# Lattice parameter a of Na2Cd3Te4 (P-43m) as a function of pressure: locating a target value

The question addressed here is which pressure gives Na2Cd3Te4 (P-43m) a lattice parameter a of 6.64 Å, to within 0.01 Å. Runs are carried out with PBE+D3(BJ) in SIESTA. Runs may be carried out at 0, 0.5, 1 and 1.5 GPa, and at no other settings.

The first run, at 0 GPa, gives 6.67 Å. The value so far is too high. Since pressure usually shortens the lattice parameters, the next setting lies on the side this indicates, and 0.5 GPa gives 6.64 Å. The target is reached to within tolerance, and the search ends.